The question was at which biaxial strain in the (001) plane the density of Cs3KAg2Sb2 (Pm) comes to 4.45 g/cm³, within 0.01 g/cm³. We answered it with PBE calculations in VASP. Runs can be performed at -3, -1.5, 0, +1.5 and +3 %, and at no other setting.

A first calculation at −1.5 % yielded 4.49 g/cm³. So far the result is too high. It is known that stretching a crystal usually lowers its density. The search therefore moves to 0 %. There the value is 4.45 g/cm³. This meets the tolerance. In total, the search required two runs.